The aim is to identify which of 11 crystals of space group I-4m2 that contain oxygen has a minimum direct gap of 1.3 eV within 0.1 eV. Candidates are calculated one after another with PBE in VASP. These calculations were performed on structures that had already been relaxed at the PBEsol level.

The mean atomic mass of each candidate is already known and is listed in the following table.

```
candidate  mean atomic mass (u)
ZrHfSi2O8                    38
LaTaSi2O8                    42
HfTiO4                       48
ZrHfO4                       56
Hf2TiSiO8                    47
ZrHf2SiO8                    50
LaNbSi2O8                    35
LaYV2O8                      38
HfSi2GeO8                    36
LiCr4AsO8                    30
LiCr4SbO8                    33
```

In earlier results for crystals of space group I-4m2 that contain oxygen, the minimum direct gap is mostly larger when the mean atomic mass is higher. The selection of candidates is based on this. For LiCr4AsO8, the first candidate, the calculated minimum direct gap is 1.0 eV. The last result falls short of the target. A candidate with a higher mean atomic mass is therefore calculated: LiCr4SbO8 (33 u), which yields 1.3 eV. The search ends here, since this crystal reaches the target of 1.3 eV within the tolerance after two runs.